For LaRu2Ge2 (I4/mmm), we look for the biaxial strain in the (110) plane that gives a density of 8.58 g/cm³ within 0.02 g/cm³. Each run is a calculation with PBEsol in the unnamed code. Calculations can be carried out only at the following settings: -2, -1, 0, +1 and +2 %.

The run at 0 % serves as a starting point and gives 8.81 g/cm³. Because the current value is too high and stretching a crystal usually lowers its density, the setting is moved accordingly. The run at +1 % gives 8.69 g/cm³. The last two runs suggest, by a linear estimate, a setting of about +1.9 %. The closest one available is +2 %, and it yields 8.57 g/cm³. The result falls within the tolerance, and the search stops after three runs.